### A screen of crystals that contain hafnium for a target shear modulus

The question here is which of 14 crystals that contain hafnium has a shear modulus of 112 GPa to within 4 GPa. We calculate the shear modulus candidate by candidate with MACE-MPA-0+D3(BJ), using MACE. The mean nearest-neighbour distance of each candidate is known from earlier calculations and is listed below.

| candidate | mean nearest-neighbour distance (Å) |
|---|---|
| Ba3HfTi2O9 (Amm2) | 2.11 |
| Ba2ZrHf3Sn2O12 (Cm) | 2.17 |
| ZrHfTi2S8 (Pm) | 2.48 |
| HfAl2SnO6 (P4/mmm) | 1.98 |
| HfSn3S8 (C2/m) | 2.56 |
| Hf2SiGeO8 (I-4) | 1.79 |
| Sr2HfGeO6 (Fm-3m) | 2.10 |
| Hf2SeS3 (P3m1) | 2.55 |
| HfSi2GeO8 (C2) | 1.67 |
| Hf2SiGeO8 (P-1) | 1.86 |
| Zr3Hf3S2N6O (Cm) | 2.18 |
| Ba3HfTi2O9 (P-3m1) | 2.17 |
| HfPtSe4 (P2/m) | 2.58 |
| Ba3HfSn2O9 (P-3m1) | 2.25 |

Among crystals that contain hafnium, a larger mean nearest-neighbour distance has mostly gone together with a lower shear modulus in earlier results. This trend guides which candidate we try next. We begin with Zr3Hf3S2N6O, whose shear modulus comes out at 67 GPa. This is too low, so we turn to a crystal with a smaller mean nearest-neighbour distance: Hf2SiGeO8 (P-1), whose mean nearest-neighbour distance is 1.86 Å. It gives 115 GPa. This is close enough to 112 GPa to satisfy the tolerance, and we take this crystal as the result.